Target: a density of 7.59 g/cm³, within 0.10 g/cm³, among 8 crystals of space group R3m that contain carbon. Candidates are computed in turn with SevenNet-l3i5 in SevenNet.

Each candidate's mean atomic mass is known beforehand and listed below.

```
candidate	mean atomic mass (u)
TaGaGeC	84
VGaGeC	51
TiTa3NbC5	74
ZrSiC2	36
NbGaGeC	62
HgSnCO	87
SiPbC2	65
HfSiC2	58
```

Earlier results for crystals of space group R3m that contain carbon show that a higher mean atomic mass mostly goes with a higher density, which guides the choice.

HfSiC2 comes first. Its density is 7.05 g/cm³.

To go up, the next choice is NbGaGeC, whose mean atomic mass of 62 u is higher. It gives 5.92 g/cm³.

Against the rule of thumb, NbGaGeC lands further from the target. The mean atomic mass alone does not decide the result, and the search continues. Since the result falls short of the target, the next candidate is chosen with a higher mean atomic mass. This is TiTa3NbC5, with a mean atomic mass of 74 u, and its calculation yields 11.14 g/cm³.

A straight line through the two latest results reaches the target at a mean atomic mass of about 66 u. Next is SiPbC2, the closest left at 65 u, giving 7.65 g/cm³.

The result meets the target of 7.59 g/cm³, which ends the search with this crystal.